**Finding the pressure that gives Al4Ni (C2/m) a target lattice parameter c**

The study seeks the pressure at which Al4Ni (C2/m) has a lattice parameter c of 6.537 Å, within 0.020 Å. We run PET-OMat-S in UPET to find it. Runs are available at 0, 5, 10 and 15 GPa and at no other setting.

The search begins at 0 GPa, which gives 6.700 Å. The value so far is too high. Since pressure usually shortens the lattice parameters, the search moves to 10 GPa, which gives 6.494 Å. The runs at 0 GPa and 10 GPa enclose the target. We choose 5 GPa in between and obtain 6.586 Å. Settings 5 GPa and 10 GPa are neighbours, and their results enclose the target of 6.537 Å. Neither result lies within the tolerance, so the search stops without a match. The nearest result belongs to 10 GPa (6.494 Å), and a straight line between the two reaches 6.537 Å at roughly 7.7 GPa.